Calculations with LDA in CP2K 2026.2, carried out for one candidate at a time, are used to find which of 12 crystals of space group F-43m that contain oxygen has a band gap of 4.358 eV within 0.200 eV. From earlier calculations, the candidates have the following values of mean nearest-neighbour distance.

\begin{tabular}{lr}
\hline
candidate & mean nearest-neighbour distance (Å) \\
\hline
TiGeO4 & 1.7226 \\
MgZnAl4O8 & 1.9029 \\
SiCO4 & 1.3976 \\
ZnIn4CdO8 & 2.1124 \\
TiSiO4 & 1.6408 \\
SiGeO4 & 1.6134 \\
Zn8SeS6O & 2.2064 \\
SnSiO4 & 1.6470 \\
MgSc4ZnO8 & 2.0268 \\
GeCO4 & 1.4168 \\
Mg4SiSnO8 & 1.8558 \\
ZrSiO4 & 1.6678 \\
\hline
\end{tabular}

Among crystals of space group F-43m that contain oxygen, a larger mean nearest-neighbour distance has in earlier results mostly gone together with a smaller band gap, and the selection follows this relation.

The search begins with SiGeO4, whose band gap comes out as 4.789 eV. This is too high, so a crystal with a larger mean nearest-neighbour distance is taken next: ZrSiO4, whose mean nearest-neighbour distance is 1.6678 Å. It gives 4.901 eV. Against the expected trend, ZrSiO4 gives a result further from the target. The mean nearest-neighbour distance is evidently not the only factor, and the search goes on. A result above the target calls for a crystal with a larger mean nearest-neighbour distance. The next candidate, TiGeO4 (1.7226 Å), gives 4.324 eV. The result matches the target of 4.358 eV within the tolerance, so this is the crystal that was looked for.